### Locating the share of Cd replaced by Hg at which Mg2Cd3Te5 (I-4m2) reaches a set density

For Mg2Cd3Te5 (I-4m2), we look for the share of Cd replaced by Hg at which the density equals 4.94 g/cm³ to within 0.06 g/cm³. Each run uses PET-MAD-S 1.6 in UPET. Calculations can be done at 0, 16.7, 66.7, 83.3 and 100 % only, which sets the resolution of the answer.

Starting from 16.7 %, the calculation returns 5.13 g/cm³. The first value is too high, and one point gives no direction. The run at 66.7 % returns 5.74 g/cm³.

From the last two runs, a linear estimate gives 1 %. At 0 %, the closest available setting, the result is 4.92 g/cm³. The result is close enough to 4.94 g/cm³, and no further runs are needed.